**A target Debye temperature among crystals of four elements**

This search looks for a Debye temperature of 221 K, within 7 K, among 15 crystals of four elements. Each candidate is calculated in turn with PBEsol+D3(BJ) in SIESTA 5.4.2.

The table below lists the known mean atomic mass of each candidate.

```
candidate           mean atomic mass (u)
AlHgAsSe (R3m)                      95.4
Cu2HgSnSe4 (I-4)                    95.3
Ca8Bi4SO (Cmmm)                     86.0
Zn4Te2SeS (P-42m)                   78.5
In3AsPN (Imm2)                      77.4
Zn2HgTe2Se (I-4m2)                 110.9
NaAgAu2F8 (I422)                    56.4
SrBiSbO6 (P312)                     57.2
ZnAlAsSe (R3m)                      61.6
Sr6SnPbO2 (Fm-3m)                   88.4
Ba2AgSbO6 (I4/m)                    60.0
GaInAsP (Pmm2)                      72.6
Li2CdSnS4 (I-42m)                   46.7
Cd3HgSe2S2 (Pmm2)                   95.0
MgHg3Se2S2 (R3m)                   106.0
```

In earlier results for crystals of four elements, a higher mean atomic mass usually accompanies a lower Debye temperature. Candidates are chosen with this in mind. The search begins with GaInAsP. Its Debye temperature is 312 K. The value lies above the target, so we move to a higher mean atomic mass. AlHgAsSe has 95.4 u and gives 222 K. The target, 221 K, is thus met by this crystal. In total the search took two runs.